Screening crystals that contain phosphorus for a set value of density

Which of 11 crystals that contain phosphorus has a density of 3.39 g/cm³, within 0.10 g/cm³? We calculate the density for one candidate at a time, with vdW-DF-cx in SIESTA.

Each candidate's mean atomic mass is known beforehand:

| candidate | structure | mean atomic mass (u) |
|---|---|---|
| MoP2 | Cmc2_1 | 52.63 |
| FeNiP2S6 | C2 | 36.88 |
| GaAsP2Se6 | R3 | 68.04 |
| In4AsPN2 | P-42m | 74.15 |
| AlAuPCl | R3m | 72.59 |
| Ga3InAsP3 | Amm2 | 61.48 |
| Mg3Sb2As2P2 | P-42m | 58.69 |
| Sc2AlP3 | P-6m2 | 34.97 |
| Mn2PCl | P4mm | 44.08 |
| Al6AsP5 | R3 | 32.64 |
| WMoP2Br2 | P-6m2 | 83.59 |

Earlier results for crystals that contain phosphorus show that those with a higher mean atomic mass mostly have a higher density. This guides the choice. Starting with Ga3InAsP3, we obtain a density of 4.47 g/cm³. The result is above the target, so the next candidate has a lower mean atomic mass. Mn2PCl, at 44.08 u, gives 3.93 g/cm³. This is too high, so next is a crystal with a lower mean atomic mass: FeNiP2S6, with 36.88 u. It gives 3.33 g/cm³. With the target, 3.39 g/cm³, met, this is the crystal sought. The search ends after three runs.